Goal: a mean nearest-neighbour distance of 2.5667 Å for InP (zinc blende), within 0.0008 Å, by adjusting the biaxial strain in the (001) plane. All runs use PBE in GPAW 26.7.0. In this workflow I am limited to the settings -1, -0.5, 0, +0.5 and +1 %.

I start at 0 %, which gives 2.5751 Å.
The value so far is too high. Since stretching a crystal usually moves its atoms apart, I moved to −1 %, which gave 2.5670 Å.
The value is within the tolerance, which completes the search in two runs.